Finding the share of Ag replaced by Cu that gives ZrTiAg (P4/nmm) a set lattice parameter c

Which share of Ag replaced by Cu gives ZrTiAg (P4/nmm) a lattice parameter c of 8.96 Å, within 0.02 Å? Each run is an r2SCAN calculation in the unnamed plane-wave code. Calculations can be done at 0, 25, 50, 75 and 100 % only.

At 75 % the calculation gives 9.07 Å. This is too high, but one point gives no direction. Trying 50 %, which gives 9.21 Å. A straight line through the last two runs reaches the target at about 95 %. Nearest available setting: 100 %, giving 8.96 Å. This meets the target within the tolerance, and no further runs are needed.